### The hunt through crystals of three elements for a given longitudinal speed of sound

Which of 9 crystals of three elements has a longitudinal speed of sound of 4.0 km/s, within 0.2 km/s? To find out, the longitudinal speed of sound is calculated with PET-OMat-S in UPET, one candidate at a time. The mean atomic masses of all candidates are known from the start:

```
candidate  structure  mean atomic mass (u)
YSc4N5          R-3m                 33.88
Ca3AsBr3       Pm-3m                 62.12
NiRuGe2       P4/mmm                 76.26
Al3PN2          Imm2                 23.32
Ta3IrO8         P2/m                 71.92
B4AsP3         I-42m                 26.39
Co2NiIr         R-3m                 92.19
Ti2AlCu       I4/mmm                 46.57
InAgSn          P3m1                113.80
```

The search is guided by earlier results for crystals of three elements, in which a higher mean atomic mass usually came with a lower longitudinal speed of sound.

For Ti2AlCu, the first candidate, the result is 5.8 km/s.

The value is above the target, so the next choice is Ta3IrO8, with a higher mean atomic mass of 71.92 u, and it gives 5.8 km/s.

Since the result is too high, the search turns to Co2NiIr, whose mean atomic mass is higher at 92.19 u. Its result is 5.3 km/s.

The result lies above the target. We move to a crystal with a higher mean atomic mass, InAgSn (113.80 u), and get 2.8 km/s.

The search ends without a match. Going by the results so far and the rule that steered the search, the crystal sought should have a mean atomic mass between 92.19 u and 113.80 u, yet none of the untried candidates falls in that range. The closest result came from InAgSn, at 2.8 km/s.